Problem: for WSe2 (P6_3/mmc), which biaxial strain in the (0001) plane brings the volume per atom to 20.0 Å³ within 0.1 Å³? Each trial is an LDA calculation in VASP. The search is restricted to -2, -1, 0, +1 and +2 %, since no other settings can be run.

The first run, at 0 %, gives 19.6 Å³. Because stretching a crystal usually gives it more volume, a result that is too low calls for +2 % next. It gives 20.2 Å³. The last two runs, joined by a straight line, meet the target at about +1.3 %. At +1 %, the nearest setting, the result is 19.9 Å³. This is within the tolerance, and the search stops here, after three runs.